## Matching a wanted shear modulus across crystals of space group C2 that contain nitrogen

The task: find one of 8 crystals of space group C2 that contain nitrogen whose shear modulus is 64.40 GPa, within 4.00 GPa. We calculate candidates one by one with PET-OMAD-S in UPET 0.3.1.

The table below shows the formation energy for each candidate, taken from earlier calculations.

| candidate | formation energy (eV/atom) |
|---|---|
| Sc2Al2GaInN6 | −1.06 |
| ScInN2 | −0.92 |
| Hf3Ti3Mo2N4 | −1.18 |
| Ta3Nb3PN5 | −1.10 |
| Ta3NbN4 | −1.29 |
| YSc6GaN8 | −1.77 |
| Si2GeSn3N8 | −0.29 |
| Cu2IN | 0.30 |

We draw on earlier results for crystals of space group C2 that contain nitrogen. In these, a higher formation energy mostly means a lower shear modulus. That steers the choice.

Hf3Ti3Mo2N4 goes first. It gives 84.07 GPa. Above the target. Next comes ScInN2, with a higher formation energy of −0.92 eV/atom. It gives 105.01 GPa. The result for ScInN2 moves away from the target. This goes against the rule of thumb. So the formation energy is not all that counts. The search goes on. We need a lower value, so we move to a higher formation energy. Si2GeSn3N8 has −0.29 eV/atom and gives 67.04 GPa. This crystal meets the target. No further calculation is needed.